In this example we search among 8 films with (11-20) faces. The goal is a surface energy of 0.399 J/m², within 0.090 J/m². We run PBEsol calculations in the unnamed code, one candidate after another. Earlier calculations give the mean nearest-neighbour distance of each candidate. The table below lists these values.

```
candidate        crystal structure    film  mean nearest-neighbour distance (Å)
TaSiC2(11-20)                  R3m   4.8 Å                                 1.89
GaInSbAs(11-20)                R3m   8.6 Å                                 2.56
V2Ru3Ge2(11-20)                R3m   8.3 Å                                 2.44
Ta2CS(11-20)                  R-3m   4.9 Å                                 2.22
SiC(11-20)                    R-3m   7.7 Å                                 1.68
TiTaC(11-20)                  P3m1   9.2 Å                                 2.08
InF3(11-20)                   R-3c   8.1 Å                                 2.02
NaLiCl2(11-20)                R-3m  11.3 Å                                 2.49
```

The mean nearest-neighbour distance is a good guide here. For films with (11-20) faces, earlier results show that a larger mean nearest-neighbour distance mostly means a lower surface energy. We choose candidates with this in mind.

The first candidate is TaSiC2(11-20). Its surface energy comes out as 2.127 J/m². The target is lower than this. We move to a crystal with a larger mean nearest-neighbour distance. That is V2Ru3Ge2(11-20), at 2.44 Å. The result is 2.300 J/m². The result for V2Ru3Ge2(11-20) moved away from the target. This goes against the rule of thumb. So the mean nearest-neighbour distance is not all that counts. We continue the search. Being too high, the result pointed to a larger mean nearest-neighbour distance. GaInSbAs(11-20) (2.56 Å) was calculated next and gave 0.374 J/m². So this crystal matches the target of 0.399 J/m². We can stop the search now.